Memo: which of the crystals with the rock-salt structure meets the wanted maximum zone-centre phonon frequency without LO shift

Goal: among 10 crystals with the rock-salt structure, find one with a maximum zone-centre phonon frequency without LO shift of 186 cm⁻¹ within 20 cm⁻¹. The maximum zone-centre phonon frequency without LO shift is computed with r2SCAN in the unnamed code for one candidate after another. I collected the bulk modulus of the candidates from earlier calculations in the following table.

| candidate | bulk modulus (GPa) |
|---|---|
| InS | 66.3 |
| ScN | 213.3 |
| ThSe | 106.6 |
| NbN | 324.5 |
| BaS | 44.6 |
| TiN | 297.0 |
| ThS | 123.2 |
| TiC | 263.4 |
| HfC | 245.8 |
| InSe | 57.8 |

My choice follows a trend from earlier results for crystals with the rock-salt structure: a higher bulk modulus mostly means a higher maximum zone-centre phonon frequency without LO shift.

For TiN, the first candidate, I get 523 cm⁻¹. The value lies above the target, which points to a lower bulk modulus. The next candidate is InS, with 66.3 GPa, and it yields 124 cm⁻¹. A straight line through the last two results puts the target at a bulk modulus of about 102.1 GPa. Of the remaining candidates, ThSe comes nearest (106.6 GPa), and it gives 185 cm⁻¹. This crystal meets the criterion, so I stopped after three runs.